Crystals of four elements: selection by effective electron mass

Task: find which of 10 crystals of four elements has an effective electron mass of 0.10 mₑ, within 0.02 mₑ. Effective electron mass calculated one candidate at a time with PBE in GPAW.

Band gap for each candidate, from earlier calculations:

| candidate | band gap (eV) |
|---|---|
| KSbN2O8 (R-3) | 2.308 |
| BaZrAg2Te4 (Cmm2) | 1.288 |
| Zr2GeSnO8 (I-42m) | 2.292 |
| BaSn2PbO6 (Pmm2) | 0.660 |
| AlGaSbAs (I2_12_12_1) | 0.573 |
| CsLiPb2Cl6 (P4/mmm) | 2.196 |
| Mg2TaAlO6 (P4/mmm) | 1.734 |
| Cs2Li2BrCl3 (P-4m2) | 4.580 |
| Zn2CdHgS4 (P-42m) | 0.908 |
| Al2Cu2TeSe3 (C2) | 0.803 |

Guide for the search: in earlier results for crystals of four elements, effective electron mass mostly rises with band gap, a larger band gap going with a larger effective electron mass. The first candidate, CsLiPb2Cl6, gives 0.33 mₑ. Above target. The next candidate, Zn2CdHgS4, has a smaller band gap of 0.908 eV and returns 0.11 mₑ. This crystal fits. No further candidates checked.